Of 15 crystals of three elements, we looked for one with a formation energy of -1.24 eV/atom to within 0.10 eV/atom, calculating the formation energy with PBE in SIESTA for one candidate at a time. The table gives the mean atomic mass of each candidate, known in advance.

| candidate | structure | mean atomic mass (u) |
|---|---|---|
| WSiGe | Cmmm | 95 |
| Ca2RuO4 | I4/mmm | 35 |
| TaNb2N3 | P-62m | 68 |
| TaCo2Ir | P4/mmm | 123 |
| ZrCdO3 | R32 | 50 |
| Ti5NbN6 | P-3m1 | 35 |
| LaTaO4 | P2/c | 64 |
| La2Co2I | P-6m2 | 105 |
| Ni4SiGe3 | I4mm | 60 |
| NaScF4 | R-3m | 24 |
| CsMgI3 | P6_3/mmc | 108 |
| Pt2SiGe | P4mm | 123 |
| Y2Si2O7 | C2/m | 31 |
| ZrAl2Cu | P4/nmm | 52 |
| PdPtSi2 | Cc | 89 |

In earlier results for crystals of three elements, the formation energy was mostly higher when the mean atomic mass was higher. The candidates were chosen with this in mind. The search began with Ti5NbN6, at -1.82 eV/atom. The value fell short of the target, so we moved to a higher mean atomic mass and took ZrCdO3 (50 u), which gave -2.48 eV/atom. Against the rule, the result for ZrCdO3 was further from the target. Factors other than the mean atomic mass played a part, and the search went on. To bring the value up, we picked WSiGe, with a higher mean atomic mass of 95 u, and obtained -0.07 eV/atom. Following a straight line through the last two points to a mean atomic mass of about 73 u, we chose TaNb2N3 (68 u). The result was -1.31 eV/atom. This was the crystal being looked for, and the search ended there.